The task is to find a crystal with a minimum direct gap of 6.31 eV, within 0.10 eV, among 11 crystals that contain aluminium. Calculations run one by one with PBE0@PBE in GPAW. The crystal structures were relaxed beforehand with PBEsol. Already available for all candidates: the mean atomic mass.

```
candidate    structure  mean atomic mass (u)
Y3AlO6              Cm                 38.97
AlIn3As4          Pmm2                 83.89
ZrAl2PbO6       P4/mmm                 44.84
Al2AsP             R3m                 39.96
AlGaAsP           Pmm2                 50.65
Al5Ga2As7           C2                 57.06
Al2GaAsP2         Imm2                 43.43
AlSb       zinc blende                 74.37
AlGaO3              Cm                 28.94
AlGa2BN4         P-42m                 29.16
AlIn3P4           Pmm2                 61.92
```

Known trend for crystals that contain aluminium: as mean atomic mass rises, minimum direct gap mostly falls. The choice of candidates follows this.

1. Candidate 1 is AlSb. The calculated minimum direct gap is 2.88 eV.
2. That is too low. Next comes a crystal with a lower mean atomic mass: Y3AlO6, at 38.97 u. It gives 6.37 eV.

This crystal fits. The search is complete after two runs.